Target for this search: a work function of 4.85 eV, within 0.05 eV, among 12 sheets that contain chromium. The candidates are calculated one by one with PBEsol in GPAW 26.7.0. For each candidate, the mean nearest-neighbour distance is available from earlier work and is summarised here.

| candidate | mean nearest-neighbour distance (Å) |
|---|---|
| CrMoGe2S6 | 2.299 |
| CrPbTe3 | 2.753 |
| CrNiBr6 | 2.435 |
| VCrCl6 | 2.331 |
| CrSe2 | 2.455 |
| CrBiS4 | 2.398 |
| CrMoGe2Se6 | 2.426 |
| Cr3CoS4Br4 | 2.347 |
| CrMoGe2Te6 | 2.593 |
| CrSbS4 | 2.395 |
| TaCrSe4 | 2.496 |
| TaCrS4 | 2.372 |

Among sheets that contain chromium, a larger mean nearest-neighbour distance has in earlier results mostly gone with a smaller work function, and the selection is made accordingly.

The first calculation, for CrMoGe2S6, yielded 5.14 eV.

As the value is too high, the search moved to a larger mean nearest-neighbour distance, choosing TaCrS4 (2.372 Å). The calculation gave 5.59 eV.

For TaCrS4, the result moved in the wrong direction. This shows that the mean nearest-neighbour distance is not all that matters. The search continues with the remaining candidates. As the value is too high, the search moved to a larger mean nearest-neighbour distance, choosing CrMoGe2Te6 (2.593 Å). The calculation gave 4.92 eV.

Too high. Following the rule of thumb, CrPbTe3 was chosen next for its larger mean nearest-neighbour distance of 2.753 Å, and it gave 4.84 eV.

The result matches the target of 4.85 eV, so this is the crystal that was looked for. The search took four runs.